Using UPET 0.3.1 with PET-OMat-S, candidates among 11 crystals of space group P-6 that contain germanium are calculated one by one until one has a longitudinal speed of sound of 6.40 km/s, within 0.10 km/s.

Known mean atomic masses of the candidates:

```
candidate	mean atomic mass (u)
CaMgGeSe3	62.3
Pt6Si2Ge	144.4
Hf3Co3SiGe2	98.4
Co6SiGe2	58.5
Ti3Co3SiGe2	54.9
Fe6SiGeSn	61.6
Ti3Co3Si2Ge	49.9
Hf3Ge3N8	61.8
Ni6SiGe2	58.4
Nb3Co3Si2Ge	64.9
Pd6SiGe2	90.2
```

For crystals of space group P-6 that contain germanium, earlier results link a higher mean atomic mass with a lower longitudinal speed of sound in most cases. Candidates are picked with this in mind.

First candidate: Ti3Co3Si2Ge, with a longitudinal speed of sound of 6.82 km/s. Since the value is too high, a crystal with a higher mean atomic mass is chosen next. This is Fe6SiGeSn, with 61.6 u, and it gives 4.75 km/s. On a linear estimate, the required mean atomic mass is about 52.3 u. The nearest remaining crystal, Ti3Co3SiGe2 with 54.9 u, gives 6.39 km/s. This is the crystal that was looked for, so the search stops here.